**Locating the share of N replaced by C that yields a desired mean nearest-neighbour distance for ZrHfN2 (P4/mmm)**

For ZrHfN2 (P4/mmm), we vary the share of N replaced by C until the mean nearest-neighbour distance matches 2.272 Å to within 0.003 Å, calculated with PET-OMAD-S in UPET. The accessible settings are restricted to 0, 25, 50, 75 and 100 %.

We start at 25 % and obtain 2.264 Å.

This is too low, and one run does not show which direction raises it. A second run at 75 % gives 2.300 Å.

Since the results at 25 % and 75 % bracket the target, we run at 50 %, between them, and obtain 2.277 Å.

The search ends without a matching setting. Adjacent settings 25 % and 50 % bracket the target of 2.272 Å, yet both miss the tolerance. The nearer result belongs to 50 % (2.277 Å), and interpolation gives an estimate of about 40 %.